Setting the pressure for a target lattice parameter a in N (Pa-3)

Calculations with rev-vdW-DF2 in CP2K are used to find the pressure at which the lattice parameter a of N (Pa-3) comes to 5.00 Å, within 0.03 Å. The available runs cover 0, 1.5, 3 and 4.5 GPa and nothing in between.

The first run, at 4.5 GPa, gives 4.87 Å. The value so far is too low. Since pressure usually shortens the lattice parameters, the next setting to try is 3 GPa, which gives 4.99 Å. With the target reached within the tolerance, no further runs are needed. In total the search took two runs.